We searched for the share of Zr replaced by Ta at which the shear modulus of ZrC (rock salt) equals 224.0 GPa to within 3.0 GPa. All runs used PBEsol as implemented in VASP 6.6.1. Calculations are available only at 0, 25, 50 and 75 %.

The first run, at 25 %, gave 190.7 GPa. The value was too low, but one run cannot show the direction. We therefore ran a second calculation at 50 % and obtained 208.0 GPa. From the last two runs, a linear estimate puts the target at about 73 %. The run at the nearest setting, 75 %, yielded 225.6 GPa. This lies within the tolerance of the target value. No further runs are needed.